I ask at which pressure the density of GaInO3 (P6_3/mmc) reaches 6.673 g/cm³, within 0.010 g/cm³, and answer it with PBEsol calculations in VASP 6.6.1. The available settings are limited to 0, 1.5, 3 and 6 GPa. No other settings can be run.

The run at 3 GPa comes first and gives 6.775 g/cm³. With the value too high at this point, I use the fact that pressure raises the density. Accordingly I run 0 GPa next, which gives 6.672 g/cm³. This result lies close enough to 6.673 g/cm³, and the search ends after two runs. By interpolating between the runs I estimate that exactly 6.673 g/cm³ is reached at about 0.03 GPa.